Suppose we need a c-axis product of resistivity and mean free path of 11.071 ×10⁻¹⁶ Ω m², within 0.700 ×10⁻¹⁶ Ω m², and have 10 crystals that contain nitrogen to choose from. Using PBEsol in VASP, we calculate the c-axis product of resistivity and mean free path of one candidate after another.

We start from the Fermi velocity values of the candidates, which come from earlier calculations:

```
candidate  structure  mean Fermi velocity (×10⁵ m/s)
Hf2AlN          R-3m                           5.186
Nb2AlN          R-3m                           2.593
TiNbN           P3m1                           2.874
WMoN2          P-6m2                           6.401
Ti2CN         P4/mmm                           6.095
TiN        rock salt                           7.327
ScZrN2          R-3m                           8.150
TiTaN           P3m1                           3.759
Zr2AlN          R-3m                           4.556
Al2PN           R-3m                           8.193
```

Among crystals that contain nitrogen, a higher Fermi velocity mostly goes with a smaller c-axis product of resistivity and mean free path, according to earlier results. This helps us choose. The calculation for Zr2AlN, the first candidate, gives 16.018 ×10⁻¹⁶ Ω m². The result is above the target, so we move to a higher Fermi velocity. The crystal Ti2CN, at 6.095 ×10⁵ m/s, gives 8.922 ×10⁻¹⁶ Ω m². From the last two results, a linear estimate gives a Fermi velocity of about 5.629 ×10⁵ m/s. We take Hf2AlN, the nearest remaining crystal at 5.186 ×10⁵ m/s, and get 15.482 ×10⁻¹⁶ Ω m². The search ends here without a match. From the results so far and the search rule, the crystal we want should have a Fermi velocity between 5.186 ×10⁵ m/s and 6.095 ×10⁵ m/s, but none of the untried candidates falls in that range. The closest result was that of Ti2CN, at 8.922 ×10⁻¹⁶ Ω m².